Calculations with r2SCAN in VASP, made for one candidate at a time, are used to identify which of 14 crystals of space group Fm-3m has a mean nearest-neighbour distance of 2.6883 Å, within 0.0400 Å. Each candidate's mean atomic mass, known beforehand, is given in the following table.

```
candidate  mean atomic mass (u)
In3Bi                       138
FeCu7                        63
Sr2NbPbO6                    57
Rb2TiCl6                     48
Rh7W                        113
Rb2HfI6                     123
Ba2MgSO6                     43
Ba2LiReO6                    56
TaInSn2O6                    63
K2PbIF6                      53
Ba2MnTeO6                    55
CaSn2PbO6                    58
Ba2InOsO6                    68
LuYCl6                       60
```

Previous results show a trend within crystals of space group Fm-3m: a higher mean atomic mass mostly goes with a larger mean nearest-neighbour distance. The search uses this to choose.

1. The search starts with FeCu7, whose mean nearest-neighbour distance is found to be 2.5448 Å.
2. Because the last result is too low, Ba2InOsO6 is chosen next for its higher mean atomic mass, 68 u. It yields 2.1833 Å.
3. For Ba2InOsO6, the result departs from the target instead of approaching it, so the mean atomic mass alone does not decide the outcome. The search goes on. Since the result falls short of the target, the next candidate is Rh7W, with a higher mean atomic mass of 113 u. Its result is 2.7030 Å.

This crystal is therefore the one sought, and the search ends.